### Matching a required minimum direct gap within crystals that contain caesium

Which of 11 crystals that contain caesium has a minimum direct gap of 7.865 eV, within 0.300 eV? The minimum direct gap is calculated with HSE06@PBE in GPAW 26.7.0 for one candidate at a time. The crystal structures used in these calculations had previously been relaxed with LDA. For all candidates, the mean atomic mass is already available, as listed below.

\begin{tabular}{lr}
\hline
candidate & mean atomic mass (u) \\
\hline
CsAsF6 (R-3) & 40 \\
CsPbI3 (Pnma) & 144 \\
CsBiF6 (R-3) & 57 \\
Cs2SnPbI6 (P4/m) & 135 \\
CsSbF6 (R-3) & 46 \\
Cs4WSO6 (P3) & 70 \\
Cs2Cd2Sb2SeS5 (Cm) & 81 \\
Cs2RbTaSe8 (I-42m) & 97 \\
Cs2ICl (R-3m) & 107 \\
Cs2HfF6 (P-3m1) & 62 \\
Cs2RbTaO8 (I-42m) & 55 \\
\hline
\end{tabular}

Among crystals that contain caesium, a higher mean atomic mass mostly goes with a smaller value of minimum direct gap, according to earlier results. The search makes use of this.

1. First, CsPbI3 is calculated, giving a minimum direct gap of 3.080 eV.
2. To raise the value, the next candidate is Cs2Cd2Sb2SeS5, with a lower mean atomic mass of 81 u. Its result is 2.032 eV.
3. The value for Cs2Cd2Sb2SeS5 departs from the expected trend and moves away from the target. This shows that the mean atomic mass is not the sole influence. The search continues. Because the result is too low, CsAsF6 is calculated next. Its mean atomic mass of 40 u is lower, and it yields 8.284 eV.
4. A linear estimate from the last two results puts the target near a mean atomic mass of 43 u. The nearest remaining candidate is CsSbF6 (46 u), which yields 7.878 eV.

The search ends with CsSbF6, whose value of 7.878 eV meets the target after four runs.